**Screening of crystals of space group R3 for a target band gap**

A band gap of 1.298 eV, within 0.100 eV, is the target for a search among 10 crystals of space group R3. Each candidate is calculated in turn with PW91 in PySCF. Before these calculations, the structures were relaxed with PBEsol.

Known values of mean atomic mass for all candidates are given in the following table.

| candidate | mean atomic mass (u) |
|---|---|
| Zn6TeSeS4 | 61 |
| ZnCdSn2O6 | 51 |
| Zn3SeS2 | 57 |
| ScAl2GaO6 | 26 |
| Al3BiO6 | 39 |
| ZnCdGe2O6 | 42 |
| ZnCdSi2O6 | 33 |
| Al3GaO6 | 25 |
| Sc2AlBiO6 | 42 |
| Sc3BiO6 | 44 |

A trend is known from earlier results for crystals of space group R3: a higher mean atomic mass mostly goes with a smaller band gap. It is applied here to guide the choice. The search starts with ZnCdSi2O6, which gives 3.032 eV. As the last value lies above the target, ZnCdSn2O6, with a higher mean atomic mass of 51 u, follows. It yields 1.235 eV. The crystal sought is thereby found, and no further candidates are examined.